Using G0W0@PBEsol in VASP, we calculate the band gap of candidates from a set of 12 crystals that contain indium, one at a time, until one lies within 0.1 eV of 3.6 eV. Structure relaxation was done beforehand, using PBEsol. Before starting, here is the mean atomic mass of every candidate, taken as known.

| candidate | mean atomic mass (u) |
|---|---|
| Al2GaInN4 (Pm) | 36.8 |
| AlIn2P3 (I-4m2) | 58.3 |
| ScInBN3 (P3m1) | 35.4 |
| ScAlGaInN4 (P2/m) | 39.1 |
| Li4VInO6 (Cm) | 24.1 |
| Sc2GaInO6 (P-6m2) | 37.0 |
| YAl2InN4 (C2/m) | 39.2 |
| AlInO3 (R32) | 38.0 |
| GaInAsP (R3m) | 72.6 |
| ScIn2BN4 (P3m1) | 42.7 |
| ScInO3 (P6_3/mmc) | 41.6 |
| YInN2 (R-3m) | 57.9 |

Earlier results for crystals that contain indium show that those with a higher mean atomic mass mostly have a smaller band gap. We use this to guide the choice.

Our first candidate, AlIn2P3, gives a band gap of 2.0 eV. The value is below the target, so we go to a lower mean atomic mass. ScInO3, with 41.6 u, gives 3.6 eV. Its value is close enough to 3.6 eV, which makes it the crystal we wanted. The search took two runs.